The target was a formation energy of −0.1557 eV/atom, with a tolerance of 0.0300 eV/atom, and the candidates were 11 crystals that contain indium. Each run used PBEsol in VASP 6.6.1 and covered a single candidate. From earlier calculations, the mean nearest-neighbour distance was available for all candidates, as shown here.

| candidate | structure | mean nearest-neighbour distance (Å) |
|---|---|---|
| In2BiP | P-4m2 | 2.67 |
| InPN2O | Cm | 1.72 |
| In2CuAuSn4 | P-3m1 | 2.78 |
| Ga2In4Sb3As2P | C2 | 2.54 |
| Al3InAsP3 | Amm2 | 2.41 |
| Na3Zr3In2C2 | P-4m2 | 2.46 |
| Sc3AlInN5 | P2/m | 2.18 |
| VInAs | C2 | 2.57 |
| InBiSbAs | R3m | 2.94 |
| InAu9Sn2 | P-6m2 | 2.75 |
| InFeH2Se4 | Pm | 2.07 |

The choice was guided by earlier results for crystals that contain indium: among them, a larger mean nearest-neighbour distance mostly came with a higher formation energy. The first candidate was In2CuAuSn4, whose formation energy came out as −0.0482 eV/atom. Being too high, the result led to the choice of In2BiP, a crystal with a smaller mean nearest-neighbour distance of 2.67 Å, which yielded 0.0072 eV/atom. The calculation for In2BiP moved the result away from the target. The rule of thumb had not held here, so mean nearest-neighbour distance could not be the whole story, and we went on. Since the last result was too high, a candidate with a smaller mean nearest-neighbour distance was taken. For Ga2In4Sb3As2P (2.54 Å), −0.1430 eV/atom was obtained. This crystal met the target within the tolerance, and the search ended after three runs.